The biaxial strain in the (001) plane at which the volume per atom of Ni6Pt2Si7Ge (Pm) attains 12.98 Å³, to within 0.02 Å³, is to be determined. For this purpose, calculations are carried out with PBE using the unnamed code. The settings open to calculation are restricted to -3, -2, -1 and 0 %.

The first run, at 0 %, gives 13.22 Å³.

The value obtained so far is too high. Since stretching a crystal usually gives it more volume, the next run is made at −1 %, which gives 13.10 Å³.

If the last two runs are joined by a straight line, the target is reached at about −2.0 %. The nearest setting that can be used is −2 %, where the value is 12.97 Å³.

The tolerance is thereby met, and no further runs are needed.

The runs described above are listed in the table below in the order in which they were carried out.

```
strain (%),volume per atom (Å³)
0,13.22
-1,13.10
-2,12.97
```